Which of the crystals of space group Cmcm has the mean nearest-neighbour distance I want?

The question now is which of 14 crystals of space group Cmcm has a mean nearest-neighbour distance of 2.58 Å, to within 0.06 Å. I calculate the mean nearest-neighbour distance with PBEsol in VASP 6.6.1, one candidate at a time.

For every candidate the mean atomic mass is known in advance, as the following table shows.

```
candidate,mean atomic mass (u)
AlRhRu,76.99
CsNaCl2,56.70
NiCN2,24.68
WS3,70.00
NaIBr2O2,56.95
CsAuO,115.29
CoB,34.87
LiClO4,17.73
VAlO4,23.65
TaCuO3,58.50
NaBH4,6.31
VGaS4,41.48
GaIn2,99.79
NaCu2Br3,64.97
```

For crystals of space group Cmcm, I know from earlier results that the mean nearest-neighbour distance mostly rises with the mean atomic mass. Where I need a larger mean nearest-neighbour distance, I pick a candidate whose mean atomic mass is higher.

Starting with NaIBr2O2, I get 2.19 Å.

The value falls short, so I look for a higher mean atomic mass and pick AlRhRu, at 76.99 u. Its result is 2.53 Å.

That is within the tolerance, so this is the crystal I was looking for.